# Selecting from crystals that contain yttrium by shear modulus

Calculations with PBEsol in VASP are used to search 11 crystals that contain yttrium. The target is a shear modulus of 38 GPa, with a tolerance of 2 GPa. One candidate is calculated at a time.

For each candidate, the mean nearest-neighbour distance has already been calculated. We collect these values here.

```
candidate           mean nearest-neighbour distance (Å)
YScSi2O7 (C2)                                      1.73
Y4InCu3 (Im-3m)                                    3.05
RbYTe2 (R-3m)                                      3.20
LaYTe3 (P3m1)                                      3.12
Y2SO2 (P-3m1)                                      2.37
Y2ZnS4 (spinel)                                    2.47
Y3Cu2Au (P-3m1)                                    2.94
YSc3Pt4Sb4 (P-43m)                                 2.74
YN (P6_3/mmc)                                      2.30
YNbO4 (P2_1)                                       2.02
YSc2GaN4 (Cmmm)                                    2.22
```

For crystals that contain yttrium, earlier results indicate that the mean nearest-neighbour distance and the shear modulus tend to move in opposite directions. This informs which candidate to try.

First, RbYTe2 is calculated. Its shear modulus is 18 GPa. The value is too low. A smaller mean nearest-neighbour distance is called for, so Y3Cu2Au comes next (2.94 Å). The result is 37 GPa. This meets the target. The value for Y3Cu2Au is 37 GPa, close enough to 38 GPa. The search took two runs.